Among 12 crystals of space group P3m1 that contain iridium, we search for one with a Debye temperature of 297 K, within 6 K. Candidates are calculated one at a time with r2SCAN in the unnamed plane-wave code. Earlier calculations give the mean nearest-neighbour distance of each candidate, listed below.

| candidate | mean nearest-neighbour distance (Å) |
|---|---|
| AgRhIr2 | 2.69 |
| CuAgIrRu | 2.64 |
| AlCuIr2 | 2.59 |
| CuPtIrRu | 2.63 |
| Al2RhIr | 2.49 |
| AlCuIr | 2.54 |
| Pt2RhIr | 2.69 |
| AlCuAgIr | 2.57 |
| Ag2RhIr | 2.70 |
| CuAgRhIr | 2.66 |
| LiCoIrSi | 2.36 |
| Al3CuIr | 2.48 |

For crystals of space group P3m1 that contain iridium, earlier results show that a larger mean nearest-neighbour distance mostly goes with a lower Debye temperature, and the choice of candidates follows this. The Debye temperature of AlCuIr, the first candidate, comes out as 374 K. The value is above the target. A candidate with a larger mean nearest-neighbour distance, CuAgRhIr at 2.66 Å, gives 323 K. This is too high, so a crystal with a larger mean nearest-neighbour distance is next: AgRhIr2, at 2.69 Å. It gives 336 K. Against the rule of thumb, AgRhIr2 moved the result away from the target. The mean nearest-neighbour distance is not all that counts, and the search goes on. To lower the result, Ag2RhIr is chosen for its larger mean nearest-neighbour distance of 2.70 Å. It gives 296 K. With the target of 297 K met within tolerance, this crystal ends the search. In total, four runs were made.